For Na2PdC2 (P-3m1), the biaxial strain in the (0001) plane was sought at which the mean nearest-neighbour distance equals 1.9706 Å, within 0.0020 Å. The answer was obtained from PBEsol calculations in CP2K. Calculations are restricted to the settings -2, -1, +1 and +2 %, and no others can be run.

The first run, at -2 %, gave 1.9384 Å. It is known that stretching a crystal usually moves its atoms apart. With the current value too low, the search was therefore moved to +1 %, where 1.9673 Å was found.

This moved toward the target but not far enough, and the next run was made further on, at +2 %. It gave 1.9765 Å. The search ended without a suitable setting. The results for +1 % and +2 %, which are neighbours among the available settings, enclose the target of 1.9706 Å, yet both lie outside the tolerance. +1 % comes closest, at 1.9673 Å, and linear interpolation between the two gives about +1.4 % for the target.